Locating the biaxial strain in the (100) plane that yields a desired mean nearest-neighbour distance for Fe2Ni5Pt (Pmmm)

The aim is a mean nearest-neighbour distance of 2.43 Å (tolerance 0.01 Å) for Fe2Ni5Pt (Pmmm), to be reached by varying the biaxial strain in the (100) plane. Calculations use PET-OMat-S in UPET. The accessible settings are restricted to -3.6, -2.4, -1.2 and 0 %.

The search begins at 0 %, with a result of 2.51 Å. -1.2 % is chosen next because the value is too high and stretching a crystal usually moves its atoms apart. This run gives 2.49 Å. The last step went in the right direction but not far enough, so -2.4 % is next. It gives 2.46 Å. The last two results, joined by a straight line, meet the target at roughly -3.6 %. At -3.6 %, the nearest setting, the calculation yields 2.43 Å. This lies within the tolerance, and the search ends after four runs.